This section searches 12 crystals of two elements for a band gap of 1.066 eV, with a tolerance of 0.200 eV. The band gap is calculated for each candidate in turn, with revTPSS in VASP. All structures used here had previously been relaxed with PBE. Already available for all candidates is the mean atomic mass, listed here:

| candidate | structure | mean atomic mass (u) |
|---|---|---|
| Si9Ge5 | R3m | 44 |
| TaV2 | cubic Laves | 94 |
| ZnTe | NiAs type | 96 |
| GeSe2 | Fdd2 | 77 |
| SiO2 | Ima2 | 20 |
| SiGe | wurtzite | 50 |
| Ta2O5 | I4/mmm | 63 |
| Cu5Pt3 | P2/m | 113 |
| IrRu3 | Pmm2 | 124 |
| V2O5 | Cmmm | 26 |
| FeTe | NiAs type | 92 |
| ZrO2 | P4_2/nmc | 41 |

Among crystals of two elements, a higher mean atomic mass has mostly gone with a smaller band gap in earlier results, and the search uses this as a guide.

1. The first candidate is SiO2, with a band gap of 5.947 eV.
2. The result is above the target. The next candidate, Cu5Pt3, has a higher mean atomic mass of 113 u and gives 0.000 eV.
3. On a straight line through the two latest results, the target corresponds to a mean atomic mass near 96 u. Next is ZnTe, the closest of those left at 96 u. It gives 0.000 eV.
4. That is too low, so a crystal with a lower mean atomic mass comes next: GeSe2, whose mean atomic mass is 77 u. It gives 1.700 eV.
5. Joining the last two results with a straight line points to a mean atomic mass of roughly 84 u. Of those left, FeTe, at 92 u, is nearest. It gives 0.000 eV.

The search ended without a match. Judging by the results so far and the rule that guided the search, the wanted crystal should have a mean atomic mass between 77 u and 92 u, but none of the untried candidates falls in that range. The closest result was that of GeSe2, at 1.700 eV.